### Finding a wanted longitudinal speed of sound among crystals that contain lithium

We search 9 crystals that contain lithium for a longitudinal speed of sound of 6.02 km/s within 0.10 km/s, computing one candidate at a time with PET-OMat-S in UPET 0.3.1. The table below lists the volume per atom of each candidate, taken from earlier calculations.

| candidate | volume per atom (Å³) |
|---|---|
| LiYTe2 (R3m) | 37.61 |
| Li3InCo2O6 (C2/m) | 9.23 |
| BaCaLi2Bi2 (P-3m1) | 29.87 |
| Li3BrCl2 (I4/mmm) | 18.40 |
| LiAlS2 (P3m1) | 20.10 |
| LiBeBi (P4/nmm) | 19.03 |
| Li2InBS4 (I-4) | 19.10 |
| LiFe3Co3SiGe3 (R3m) | 12.32 |
| Li2VTe2 (P-4m2) | 26.69 |

We pick candidates with a simple rule that holds for crystals that contain lithium: a larger volume per atom usually comes with a lower longitudinal speed of sound.

You start with BaCaLi2Bi2, which gives 3.25 km/s. That is too low, so the next candidate has a smaller volume per atom: LiFe3Co3SiGe3, with 12.32 Å³. It gives 5.82 km/s. A straight line through the last two results puts the target at a volume per atom of about 10.95 Å³. Of the candidates left, Li3InCo2O6 comes nearest with 9.23 Å³, and it gives 6.00 km/s. That matches the target of 6.02 km/s, and the search ends after three runs.